Biaxial strain in the (100) plane as a handle on the minimum direct gap of LuNbSi2O8 (I-4m2)

In this exercise, the biaxial strain in the (100) plane is varied until the minimum direct gap of LuNbSi2O8 (I-4m2) lies within 0.01 eV of 2.74 eV. The minimum direct gap is calculated with PBE in GPAW 26.7.0. Structures were not relaxed with the method used here but earlier, with PBEsol. For this exercise, the available settings are limited to 0, +1.2, +2.4 and +3.6 %.

We start at 0 % and obtain 2.98 eV. Since the starting setting was an extreme one and its result came out too high, the search can only move in one direction. Trying +2.4 % gives 2.83 eV.

The last two runs, joined by a straight line, point to about +3.8 %. At +3.6 %, the nearest setting available, the result is 2.73 eV. This result lies within the tolerance, and the search ends here.